NiCu (P4/mmm): the strain along [100] under uniaxial stress required for a prescribed Fermi velocity

Calculations at the PBEsol level in Elk 10.4.9 were used to locate the strain along [100] under uniaxial stress at which NiCu (P4/mmm) attains a Fermi velocity of 2.786 ×10⁵ m/s, to within 0.008 ×10⁵ m/s. Runs can be carried out only at 0, +1, +2 and +3 %, with no intermediate settings.

At 0 %, the initial run returns 2.845 ×10⁵ m/s. With the first run placed at one end of the range of settings and its result too high, all remaining candidates lie on a single side. Among them, +2 % comes next, and it gives 2.729 ×10⁵ m/s.

A straight line through the last two runs reaches the target at about +1.0 %. The nearest available setting is +1 %, which gives 2.785 ×10⁵ m/s. Since this is within the tolerance, the search is complete after three runs.